**Setting the volume per atom of BN (R3m): a search over strain along [11-20] under uniaxial stress**

Search over strain along [11-20] under uniaxial stress for BN (R3m). Goal: volume per atom 8.698 Å³ ± 0.010 Å³. Each run uses rev-vdW-DF2 in VASP 6.6.1. The available settings are limited to -2, -1, 0, +1 and +2 %.

Run 1 at 0 % yields 8.837 Å³.

The last result was too high. Given that stretching a crystal usually gives it more volume, -2 % is chosen next. It yields 8.695 Å³. The result lies within tolerance. Total: two runs.